This entry looks for a band gap of 0.5 eV, to within 0.1 eV, among 10 crystals of space group C2/m, calculating one candidate at a time with rev-vdW-DF2 in CP2K. Before these calculations, all crystal structures had been relaxed with PBE+D3(BJ). Already available for every candidate is the mean atomic mass, listed here.

| candidate | mean atomic mass (u) |
|---|---|
| ZnPS3 | 38.5 |
| HfPt2SnS8 | 78.7 |
| ZrHf2Se2S4 | 81.6 |
| PtSnSe2S2 | 89.3 |
| Zr2HfS6 | 61.5 |
| ZrHfN2Cl2 | 61.4 |
| NbWSe4 | 98.8 |
| Pt2SnSe6 | 109.2 |
| ZrHfS4 | 66.3 |
| ZrHf2Se6 | 102.4 |

Earlier results for crystals of space group C2/m show that those with a higher mean atomic mass mostly have a smaller band gap. This guides the choice among the candidates.

NbWSe4 is calculated first and gives 0.0 eV. With the value too low, ZrHf2Se2S4 comes next for its lower mean atomic mass of 81.6 u, and it gives 0.6 eV. That matches the target within tolerance, and the search ends with this crystal.